Which biaxial strain in the (0001) plane gives Ga4SeS3 (P3m1) a band gap of 1.049 eV, within 0.040 eV? To find out, we ran PBE+D3(BJ) calculations in GPAW at several settings. The available settings for this search are 0, +1.2, +2.4 and +3.6 %, so the answer has to be taken from these alone.

The initial setting is 0 %, and it gives 1.334 eV.

With the first run at the extreme setting and its value too high, there is no room to move outward. The search proceeds with +1.2 % and obtains 1.058 eV.

The search is therefore complete after two runs.